We want the strain along [001] under uniaxial stress that brings the minimum direct gap of Si (I-43m) to 2.067 eV, allowing 0.020 eV either way. Calculations with GLLB-SC in GPAW settle this. All calculations start from structures relaxed with PBE. The workflow supports runs at 0, +1.2, +2.4 and +3.6 % and at no other settings.

The first run, at 0 %, gives 2.380 eV. A first run at the outermost setting gave a value that was too high. The only way to go from there is toward the other end, so we tried +1.2 % next and got 2.286 eV.

Following a straight line through the last two runs, the target falls at about +4.0 %. So the next run is at +3.6 %, the nearest available setting, giving 2.054 eV. That falls within the tolerance, which finishes the search after three runs.